Task: find the biaxial strain in the (001) plane at which the density of NbW2Mo (Pmmm) reaches 14.040 g/cm³, within 0.010 g/cm³. Each run calculates the density with PBE in VASP. Only the settings -1.5, -1, -0.5 and 0 % are available for runs.

Run 1 at -1.5 %: 14.280 g/cm³.

It is known that stretching a crystal usually lowers its density. As the value so far is too high, -1 % is chosen next and yields 14.198 g/cm³.

From a straight line through the last two results, the target lies near -0.04 %. At 0 %, the closest available setting, the result is 14.044 g/cm³.

With this result inside the tolerance, the search for 14.040 g/cm³ is complete.

All runs from the steps above are collected here in the order of execution.

| strain (%) | density (g/cm³) |
|---|---|
| -1.5 | 14.280 |
| -1 | 14.198 |
| 0 | 14.044 |